Search over the shear strain between [110] and [001] for a target mean nearest-neighbour distance of LaSi2 (I4_1/amd)

For LaSi2 (I4_1/amd), the shear strain between [110] and [001] giving a mean nearest-neighbour distance of 2.5966 Å (within 0.0008 Å) is determined by a series of r2SCAN runs in VASP. No settings other than 0, +2.25, +4.5 and +6.75 % were considered in the runs.

A first run at 0 % gives 2.6025 Å.

A value that is too high was obtained in the first run, which used the extreme setting. Only one side is therefore left, and +2.25 % is run next, giving 2.5971 Å.

This result lies within the tolerance, so no further runs are made.